### Mean nearest-neighbour distance of TaN (P-62m) as a function of biaxial strain in the (10-10) plane

The aim is to establish the biaxial strain in the (10-10) plane for which the mean nearest-neighbour distance of TaN (P-62m) lies within 0.0008 Å of 2.0972 Å. To this end, runs at several settings were made with PET-OMat-S in UPET. The available settings are restricted to -1.5, -0.75, 0, +0.75 and +1.5 %, and no intermediate values can be computed.

The first run, at −1.5 %, gives 2.0821 Å. At this stage the result is too low. It is known that stretching a crystal usually moves its atoms apart, and the search therefore moves to 0 %, where the value is 2.0949 Å. Although the change moved toward the target, it fell short, so the search proceeds further, to +1.5 %. The result there is 2.0994 Å. On a linear estimate from the preceding two runs, the target should be met near +0.77 %. The next run is at +0.75 %, the nearest setting available, and gives 2.0973 Å. The run at +0.75 %, giving 2.0973 Å, satisfies the target of 2.0972 Å. In all, four runs were made.